Goal: the biaxial strain in the (0001) plane at which the in-plane stress of InP (wurtzite) reaches −3.0 GPa, within 0.3 GPa. Calculations with PBEsol in VASP answer this. Runs are possible only at -2, -1, +1 and +2 %.

The first run, at +1 %, gives 1.4 GPa.

It is known that more stretching needs more tensile stress. With the value too high, the next setting is −1 %, and it gives −1.5 GPa.

A straight line through the last two results meets the target at about −2.0 %, so we run at the nearest available setting, −2 %, and get −3.0 GPa.

The target, −3.0 GPa, is met within tolerance. Search complete.